Aim: among 14 crystals that contain indium, find one with an elastic constant C11 of 114.7 GPa (tolerance 1.0 GPa). Each candidate is calculated in turn with PBE+D3(BJ), using the unnamed code. Earlier calculations already give the mean nearest-neighbour distance of every candidate. Listed below.

| candidate | structure | mean nearest-neighbour distance (Å) |
|---|---|---|
| In2SeS | P-6m2 | 2.597 |
| GaInTe2 | R3m | 2.696 |
| ScInGeS | P3m1 | 2.591 |
| Ga3InSe3S | P3m1 | 2.484 |
| Ga3InSe4 | P3m1 | 2.513 |
| In8TeSe6S | R3m | 2.646 |
| In4TeSe2S | P3m1 | 2.680 |
| Ga3InSeS3 | P3m1 | 2.426 |
| GaInSe2 | R3m | 2.570 |
| In4Se3S | P3m1 | 2.629 |
| ScInCS | P3m1 | 2.213 |
| In4TeSeS2 | P3m1 | 2.650 |
| In2SeS2 | P-3m1 | 2.498 |
| Ga3InTe2Se2 | P3m1 | 2.574 |

Guide for the search: among crystals that contain indium, the mean nearest-neighbour distance and the elastic constant C11 have mostly moved in opposite directions in earlier results, a larger mean nearest-neighbour distance going with a lower elastic constant C11.

Started with Ga3InSe3S. Its elastic constant C11 comes out at 85.9 GPa. Going to a smaller mean nearest-neighbour distance because the value is too low: ScInCS, mean nearest-neighbour distance 2.213 Å, result 115.1 GPa. Match found: this is the crystal that was looked for. Search closed.